**Results of the refractive index at 193 nm search over crystals of four elements**

To find which of 10 crystals of four elements reaches a refractive index at 193 nm of 1.40 (within 0.03), I calculated candidates one after the other using PBEsol in GPAW 26.7.0.

The table below collects the band gap of the candidates from earlier calculations.

```
candidate	band gap (eV)
BaSrAs2O6 (Cm)	0.9
Co2NiCuO4 (P2/m)	0.0
BaSrP2O6 (Cm)	1.1
Lu5YAl2N2 (I4/mmm)	0.0
Sc2In2P3F3 (C2)	0.4
Ge8TeSe2S5 (Cm)	0.2
Ga2InAgS4 (I4/m)	0.0
Mg3ZnSe2S2 (Cmm2)	2.3
BaSrSb2O6 (Cm)	0.8
ScAg2BiS4 (P2/m)	0.5
```

The guide here was a trend from earlier results for crystals of four elements, in which a larger band gap mostly comes with a higher refractive index at 193 nm. First up was ScAg2BiS4, with a result of 1.47. Since the result was too high, I moved to a crystal with a smaller band gap, Sc2In2P3F3 (0.4 eV), and got 1.42. The target is met by Sc2In2P3F3, with 1.42, and the search needed two runs.